For PbO (single layer), which strain along the line at right angles to a shortest lattice vector under uniaxial stress brings the minimum direct gap to 3.36 eV, give or take 0.01 eV? We find out by running r2SCAN in GPAW 26.7.0. Calculations can be done at -2.4, -1.2, 0, +1.2 and +2.4 % and at no other settings.

A first run at 0 % comes out at 3.29 eV.

Too low so far. A second run at +1.2 %, to learn the direction, gives 3.26 eV.

Drawing a straight line through the last two results, we expect the target at about −2.8 %. At −2.4 %, the nearest setting we can use, the result is 3.36 eV.

This lands close enough to 3.36 eV, and we stop.